Which of 10 crystals that contain molybdenum has a formation energy of -2.08 eV/atom, within 0.04 eV/atom? The formation energy is calculated with PBEsol in VASP, one candidate at a time. The table lists the mean nearest-neighbour distance of each candidate from earlier calculations.

| candidate | structure | mean nearest-neighbour distance (Å) |
|---|---|---|
| CoNi2Mo | F-43m | 2.4609 |
| NbMoSiC | Pmm2 | 2.2928 |
| Ta3MoSi2 | Fmm2 | 2.5706 |
| W3Mo2N5 | Cm | 2.1589 |
| WMoO5 | Pmmm | 1.8999 |
| NbMoS4 | Cmmm | 2.3811 |
| MoP2 | Cmc2_1 | 2.2641 |
| Co3Ir5Mo8 | Fmm2 | 2.6437 |
| TiMo | Cmmm | 2.6383 |
| TiNb2MoN4 | P2/m | 2.1690 |

The choice is guided by earlier results for crystals that contain molybdenum: where the mean nearest-neighbour distance is larger, the formation energy is mostly higher as well. For Co3Ir5Mo8, the first candidate, the formation energy is -0.21 eV/atom. The value is too high, so WMoO5 is tried next for its smaller mean nearest-neighbour distance of 1.8999 Å. It gives -2.09 eV/atom. This crystal is the one looked for, found after two runs.